Target: a mean nearest-neighbour distance of 1.8576 Å for GaAlN2 (R3m), within 0.0020 Å. The thickness of a film with (11-20) faces is varied in PET-MAD-S 1.6 runs with UPET. Calculations can be done at 4.7, 6.3, 7.8 and 9.4 Å and at no other settings.

First run at 4.7 Å: 1.8288 Å.

The opening run took the outermost setting and fell short of the target. This leaves a single direction open. Moving to 6.3 Å gives 1.8367 Å.

Moving further in the same direction, to 7.8 Å, gives 1.8529 Å.

Still short of the target, the search goes further to 9.4 Å: 1.8588 Å.

This is within tolerance of the target, so the search ends.